Which of 10 crystals that contain hafnium has a band gap of 0.91 eV, within 0.20 eV? Candidates were calculated one at a time with r2SCAN in Quantum ESPRESSO 7.5. These calculations used structures relaxed previously with PBEsol.

Each candidate's mean atomic mass, known beforehand, is given in the table below.

| candidate | mean atomic mass (u) |
|---|---|
| Zr2HfTiO8 (P-42m) | 45 |
| HfAg2MoO6 (R-3) | 59 |
| HfV2 (cubic Laves) | 93 |
| HfMoN2 (P4/mmm) | 76 |
| BaSrHf2O6 (P4/mmm) | 68 |
| ZrHfTi2O8 (Cm) | 41 |
| Li2HfTa (Pmm2) | 93 |
| Zr2HfN3 (P6_3/mmc) | 67 |
| HfTi3O8 (C2/m) | 38 |
| Hf2SN2 (P-3m1) | 83 |

Among crystals that contain hafnium, earlier results had shown that the band gap was mostly smaller where the mean atomic mass was higher. The candidates were picked with this in mind.

Zr2HfTiO8 came first and gave a band gap of 3.94 eV. Since the value exceeded the target, Hf2SN2, with its higher mean atomic mass of 83 u, was taken next, giving 1.01 eV. This one fell within the tolerance and was taken as the result of the search for 0.91 eV.